Searching crystals of space group Pm-3n for a given minimum optical phonon frequency

We seek, among 13 crystals of space group Pm-3n, one with a minimum optical phonon frequency of 73.6 cm⁻¹ (tolerance 3.0 cm⁻¹). Candidates are calculated one by one with PET-OMAD-S in UPET. Known values of mean atomic mass for the candidates:

```
candidate  mean atomic mass (u)
Ta3Au                       185
V3Pt                         87
AgMo3                        99
V3Sb                         69
Ta3Sb                       166
Nb3Ir                       118
Zr3Au                       118
Ti3Hg                        86
V3Si                         45
Nb3Rh                        95
AlMo3                        79
Ti3Sb                        66
GaMo3                        89
```

Earlier results for crystals of space group Pm-3n show that those with a higher mean atomic mass mostly have a lower minimum optical phonon frequency. This guides the choice.

The first candidate is V3Si. Its minimum optical phonon frequency comes out at 188.2 cm⁻¹. Above target, so the next candidate has a higher mean atomic mass. This is Ta3Au, at 185 u, giving 71.5 cm⁻¹. We have found the crystal matching 73.6 cm⁻¹, after two runs.